The task: find among 10 crystals of space group Cm that contain phosphorus one whose Young's modulus is 80 GPa, within 1 GPa. I worked through the candidates one at a time with PET-OMat-S+D3(BJ) in UPET 0.3.1. I started from earlier calculations, which provide the formation energy of every candidate, as listed below.

| candidate | formation energy (eV/atom) |
|---|---|
| Si2AsP | -0.09 |
| Al3In3SbP5 | -0.30 |
| AlInSbP | -0.18 |
| AlGa2In2AsP4 | -0.32 |
| AlGaInP3 | -0.37 |
| AlGaIn4As3P3 | -0.23 |
| Al2In4As3P3 | -0.26 |
| AsPTeSe2 | -0.02 |
| GaAsP2 | -0.02 |
| Al3In3As2P4 | -0.33 |

To pick the next candidate, I leaned on a pattern seen in earlier results for crystals of space group Cm that contain phosphorus: where the formation energy is higher, the Young's modulus is mostly lower.

The search opens with AsPTeSe2, whose Young's modulus turns out to be 54 GPa. Falling short of the target, I turned to a crystal with a lower formation energy, AlGaIn4As3P3 at -0.23 eV/atom. It gives 80 GPa. That meets the target of 80 GPa, so this crystal is the one.